Search among crystals of space group R-3m for a target density

Calculations with PBEsol in VASP are run on 12 crystals of space group R-3m, one after the other, until one has a density of 5.9 g/cm³ within 0.4 g/cm³.

Known values of the mean atomic mass for all candidates:

| candidate | mean atomic mass (u) |
|---|---|
| Mo | 96 |
| Mn | 55 |
| IrRu | 147 |
| ZrIn | 103 |
| Ti2HC | 27 |
| CaZrAs2 | 70 |
| LiBiSe2 | 93 |
| Cu | 64 |
| AgAu | 152 |
| SnSe2 | 92 |
| TlBiSe2 | 143 |
| K4InP2 | 48 |

For crystals of space group R-3m, a higher mean atomic mass mostly goes with a higher density. The choice of candidate follows this.

1. First candidate: CaZrAs2. Result: 5.2 g/cm³.
2. This is too low. A crystal with a higher mean atomic mass is next: LiBiSe2, with 93 u. It gives 6.6 g/cm³.
3. The linear estimate for the mean atomic mass is about 82 u. SnSe2 comes closest among the remaining candidates, at 92 u. Result: 5.7 g/cm³.

This is the crystal sought. The search ends after three runs.